Target bulk modulus: 20.25 GPa, within 5.00 GPa. Candidates: 16 crystals that contain oxygen. Calculated one by one, PBEsol, the unnamed code.

Known from earlier runs: the volume per atom of each candidate. See the table.

```json
[
  {"candidate": "Ba5Ta2Nb2O15 (P-3m1)", "volume per atom (Å³)": 14.082},
  {"candidate": "Mg3ZnGe2O8 (R-3m)", "volume per atom (Å³)": 10.156},
  {"candidate": "SiGeO4 (Cmmm)", "volume per atom (Å³)": 8.616},
  {"candidate": "LuGaO3 (C2/m)", "volume per atom (Å³)": 12.876},
  {"candidate": "TaNbAg2O6 (R3)", "volume per atom (Å³)": 11.980},
  {"candidate": "La2SnPbO2 (P4mm)", "volume per atom (Å³)": 23.094},
  {"candidate": "Sr2HfPbO6 (Fm-3m)", "volume per atom (Å³)": 14.403},
  {"candidate": "K2Na2I2O (I4/mmm)", "volume per atom (Å³)": 30.244},
  {"candidate": "CaMgCdO3 (C2/m)", "volume per atom (Å³)": 14.066},
  {"candidate": "Mg2CdO3 (P2_1/m)", "volume per atom (Å³)": 10.602},
  {"candidate": "Ca2Ni2O5 (P4/mmm)", "volume per atom (Å³)": 10.967},
  {"candidate": "Mg3ZnO4 (Pm-3m)", "volume per atom (Å³)": 9.452},
  {"candidate": "Ca2Nb2O7 (C2/m)", "volume per atom (Å³)": 15.809},
  {"candidate": "SbPO4 (Cmmm)", "volume per atom (Å³)": 10.818},
  {"candidate": "NaHf2BiO6 (R3)", "volume per atom (Å³)": 13.299},
  {"candidate": "BiVO4 (Cmmm)", "volume per atom (Å³)": 12.656}
]
```

For crystals that contain oxygen, a larger volume per atom mostly goes with a lower bulk modulus. That is from earlier results. We use it to pick the next candidate.

1. First candidate: Mg3ZnGe2O8. Bulk modulus: 172.06 GPa.
2. Over target, so larger volume per atom next. Candidate La2SnPbO2, volume per atom 23.094 Å³. Result: 63.57 GPa.
3. Linear estimate for volume per atom: 28.260 Å³. K2Na2I2O is closest among those left, with 30.244 Å³. Value 17.61 GPa.

This is the crystal we were looking for. The search ends.